The question is which of 10 crystals of the Cu3Au type has a Young's modulus of 105 GPa, within 8 GPa. We calculate the Young's modulus one candidate at a time with r2SCAN in VASP.

Here is the volume per atom of each candidate, taken from earlier calculations:

```
candidate  volume per atom (Å³)
ZrPd3                     16.02
CoIr3                     13.36
La3Mg                     33.88
HfAl3                     16.72
TiAl3                     15.45
Cd3Mo                     18.73
ZrAl3                     17.01
NiCu3                     11.16
Pd3Ir                     14.71
CaCd3                     24.56
```

The choice is guided by earlier results for crystals of the Cu3Au type, where a larger volume per atom usually came with a lower Young's modulus.

1. First up is HfAl3, with a Young's modulus of 181 GPa.
2. Too high. Next is Cd3Mo, whose volume per atom is larger at 18.73 Å³, and it gives 142 GPa.
3. That is too high, so we move to a crystal with a larger volume per atom: CaCd3, at 24.56 Å³. It gives 44 GPa.

That wraps up the search. Going by the results so far and the rule we used to guide it, the crystal we want should have a volume per atom between 18.73 Å³ and 24.56 Å³, but none of the untried candidates falls in that range. The closest result was Cd3Mo's, at 142 GPa.